Which of these 13 crystals that contain zinc reaches an effective electron mass of 0.830 mₑ (within 0.030 mₑ)? We check one candidate after another with PBE calculations in CP2K. We start from the minimum direct gap of the candidates, which earlier calculations have already provided.

| candidate | minimum direct gap (eV) |
|---|---|
| ZnF2 (rutile) | 3.42 |
| La4ZnHgSe8 (I-4) | 1.50 |
| Zn3CdO4 (Cm) | 0.32 |
| ZnGeO2 (Cmmm) | 0.90 |
| CaZnAsI (R3m) | 1.08 |
| CaTi2ZnO6 (P4/mmm) | 1.06 |
| ZnPbTe2 (R3m) | 1.20 |
| ZrZnAl2N4 (Pm) | 2.44 |
| Zn5PbS6 (P3m1) | 1.11 |
| Zn2Al3GaO8 (Cm) | 2.19 |
| Sc2ZnO4 (R3m) | 2.94 |
| MgZn2Se3 (P3m1) | 1.37 |
| Zn3CdTe2S2 (Cmm2) | 0.63 |

For crystals that contain zinc, earlier results suggest that the minimum direct gap and the effective electron mass tend to rise together: a larger minimum direct gap mostly means a larger effective electron mass. That guides which candidate to try.

1. Our first calculation is for CaTi2ZnO6. The result is 0.389 mₑ.
2. Since that falls short, we go for a larger minimum direct gap. Sc2ZnO4, with a minimum direct gap of 2.94 eV, gives 0.829 mₑ.

So this crystal matches within the tolerance, and the search stops here.